The biaxial strain in the (0001) plane needed for a target volume per atom in Sn2SeS3 (P3m1)

This search looks for the biaxial strain in the (0001) plane at which the volume per atom of Sn2SeS3 (P3m1) hits 24.1 Å³ to within 0.1 Å³, using rev-vdW-DF2 as implemented in VASP. Runs are possible only at 0, +1, +2 and +3 %.

A first calculation at 0 % yields 23.9 Å³.

The current result is too low. It helps to recall that stretching a crystal usually gives it more volume. Following that, we moved to +2 %, with a result of 24.4 Å³.

A straight line through the last two runs reaches the target at about +0.8 %. The nearest setting we can use is +1 %, and it gives 24.1 Å³.

The result lies within the tolerance, and we stop the search at this point.